### Setting the strain normal to the plane of Si3Ge2SnN8 (Pm) by adjusting the biaxial strain in the (010) plane

We want the biaxial strain in the (010) plane at which Si3Ge2SnN8 (Pm) has a strain normal to the plane of -0.483 %, give or take 0.090 %, and find it with r2SCAN in the unnamed code. Only the settings -2.4, -1.2, +1.2 and +2.4 % are available for runs.

We start at -1.2 %, which gives 0.445 %. The value so far is too high. Since a crystal that is stretched in a plane usually gets thinner across it, the next run moves to +2.4 %, which gives -0.822 %. The linear estimate based on the last two results is about +1.4 %, so the next run is at +1.2 %, the nearest available setting. It gives -0.423 %. This is within tolerance. The answer is +1.2 %, where the value is -0.423 %, found after three runs.

All of the runs above are collected in the following table, in the order in which they were made.

| strain (%) | normal strain (%) |
|---|---|
| -1.2 | 0.445 |
| 2.4 | -0.822 |
| 1.2 | -0.423 |